We search 13 crystals of four elements for one with a band gap of 3.19 eV, within 0.10 eV. Each candidate is calculated in turn with WC in SIESTA 5.4.2. We took the structures as relaxed with HSE06 and did not relax them again. The mean atomic mass is already known for every candidate and is listed below.

```
candidate	structure	mean atomic mass (u)
ZnGa4As4S	R3m	68
CaZrAl2O6	R32	28
CdCu2GeS4	Aem2	55
Sc4ZnAs4S	R3m	58
Ba2TaBiO6	C2/m	76
Cu2ZnSnS4	I-4	55
InHgPSe	R3m	106
MgCu2GeSe4	I-4	67
AlGaTeS2	Cc	58
BaHfAl2O6	R32	47
BaZrAl2O6	R32	38
Zn2Cd2SeS3	R3m	66
LaYSi2O7	C2/c	36
```

The choice is guided by a trend seen in earlier results for crystals of four elements: a higher mean atomic mass mostly means a smaller band gap.

For CdCu2GeS4, the first candidate, the band gap is 0.33 eV. We need a higher value, so we choose CaZrAl2O6 with its lower mean atomic mass of 28 u. It gives 3.76 eV. A straight line through the last two results puts the target at a mean atomic mass of about 32 u. Of the crystals left, LaYSi2O7 comes nearest, at 36 u, and gives 4.63 eV. The rule of thumb fails for LaYSi2O7, whose result lies further from the target. So the mean atomic mass is only part of the story, and we go on. Since the value is too high, we move to BaHfAl2O6, which has a higher mean atomic mass (47 u). The result is 3.19 eV. This is the crystal we were after, which ends the search after four runs.